One candidate at a time, PET-OMAD-S calculations in UPET 0.3.1 give the bulk modulus of 11 crystals that contain silver, until one reaches 42 GPa within 6 GPa. Values of the formation energy, known from earlier calculations, are available for every candidate:

```
candidate         formation energy (eV/atom)
AlAgAu (R3m)                          -0.160
MgAg (R-3m)                           -0.111
LaAgPb5 (P4/mmm)                      -0.145
Al2CdAg5 (Pmm2)                       -0.085
AgBiS2 (R-3m)                         -0.271
Zr4CuAg (C2/m)                        -0.115
Cu2AgSn (P2_1/m)                       0.013
AgMo3 (P2/m)                           0.342
ZrAg (P4/nmm)                         -0.148
AgAuPt2 (C2/m)                        -0.001
KAg3Cl4 (Pm-3m)                       -0.744
```

Among crystals that contain silver, a higher formation energy mostly goes with a higher bulk modulus, according to earlier results. This guides the choice of candidates.

First calculated is AgMo3. Its bulk modulus comes out as 220 GPa. To lower the result, the search moves to a lower formation energy, choosing AgBiS2 (-0.271 eV/atom). Its result is 67 GPa. Since the value is above the target, a crystal with a lower formation energy is chosen next. This is KAg3Cl4, at -0.744 eV/atom, and it gives 43 GPa. The result is close enough to the target, and the search stops at this crystal.